We look for the strain along [0001] under uniaxial stress at which the mean nearest-neighbour distance of GaAl3N4 (P3m1) reaches 1.9060 Å, within 0.0008 Å, using WC in SIESTA. The available settings are -1.6, -0.8, 0, +0.8 and +1.6 %, and runs are limited to these.

The first run, at 0 %, gives 1.9085 Å. The value so far is too high. Since stretching a crystal usually moves its atoms apart, the next run uses −1.6 %, which gives 1.8998 Å. A straight line through the last two runs reaches the target at about −0.46 %. The nearest available setting is −0.8 %, which gives 1.9044 Å. Closest to 1.9060 Å is −0.8 %, with 1.9044 Å, but it still lies outside the tolerance, as does its neighbour in the pair −0.8 % and 0 %. The target lies between their results. Drawing a straight line between them, it would be met at about −0.49 %.